At which pressure does BiPO4 (Cmcm) have a lattice parameter a of 6.7710 Å, within 0.0100 Å? To be answered by PET-OMAD-S calculations in UPET 0.3.1. Runs are available only at 0, 3, 6 and 12 GPa.

The first calculation, at 0 GPa, gives 7.0000 Å. 3 GPa was chosen next because pressure usually shortens the lattice parameters and the value so far is too high. It gives 6.9364 Å. A line through the last two results gives about 10.8 GPa. Nearest setting is 12 GPa, result 6.7770 Å. That meets the tolerance. No further runs needed.